Finding the pressure that gives WMoN (R3m) a target volume per atom

Here we search for the pressure that brings the volume per atom of WMoN (R3m) to 12.10 Å³ within 0.01 Å³, using SevenNet-l3i5 in SevenNet 0.13.0. Keep in mind that runs are possible only at 0, 1.5, 3, 4.5 and 6 GPa.

At 0 GPa, the starting point, the result is 12.19 Å³. The current value is too high, and since pressure lowers the volume per atom, we choose 1.5 GPa for the next run. It yields 12.13 Å³. The direction was right, the step too short. At 3 GPa, further on, the result is 12.08 Å³. No available setting meets the target. The neighbouring settings 1.5 GPa and 3 GPa bracket 12.10 Å³, yet neither result is within the tolerance. We keep 3 GPa as the closest, with 12.08 Å³, and note that a straight line between the two results crosses 12.10 Å³ at about 2.4 GPa.